The goal is a mean nearest-neighbour distance of 1.95 Å, within 0.01 Å. The candidates are 12 crystals of space group P3m1 that contain oxygen. We calculate them one after the other with PBEsol, using the unnamed plane-wave code.

Each candidate has a known mean atomic mass. You find it in the following table.

```
candidate,mean atomic mass (u)
CdGeCO,53
MgZnCuO3,34
Zn5Cd2CuO8,46
ZrSi2SnO8,33
Zn3CdO4,47
MgZn5Cd2O8,44
In2CO,64
Rb2KTaNb2O9,48
TiSi2SnO8,29
Zn5Cd2GeO8,47
InCuO2,53
HfSiSn2O8,48
```

Which candidate comes next? For crystals of space group P3m1 that contain oxygen, earlier results help. A higher mean atomic mass there mostly means a larger mean nearest-neighbour distance.

We start with Zn5Cd2GeO8. Its mean nearest-neighbour distance comes out as 2.01 Å. The value is above the target. So the next crystal should have a lower mean atomic mass. MgZn5Cd2O8 has 44 u, and it gives 2.00 Å. From the last two points, a straight line suggests a mean atomic mass near 29 u. We take TiSi2SnO8, which has 29 u. The result is 1.65 Å. This falls short. We try MgZnCuO3, with a higher mean atomic mass of 34 u. It gives 1.95 Å. This matches the target of 1.95 Å. The search ends here.